## Setting the density of Ga3In2Sb4P (R3m) through the choice of biaxial strain in the (10-10) plane

Find the biaxial strain in the (10-10) plane for which the density of Ga3In2Sb4P (R3m) is 5.405 g/cm³, to within 0.010 g/cm³. The density comes from WC calculations in SIESTA. The available settings are -3, -2, -1 and 0 %. There are no runs at any other setting.

At 0 %, the result is 5.334 g/cm³.

We know that stretching a crystal usually lowers its density. With the current value too low, that points to -2 %, and the run there gives 5.465 g/cm³.

Draw a straight line through the last two points: it hits the target near -1.1 %. We take -1 %, the closest setting, and get 5.400 g/cm³.

That meets the target of 5.405 g/cm³ within the tolerance, which ends the search.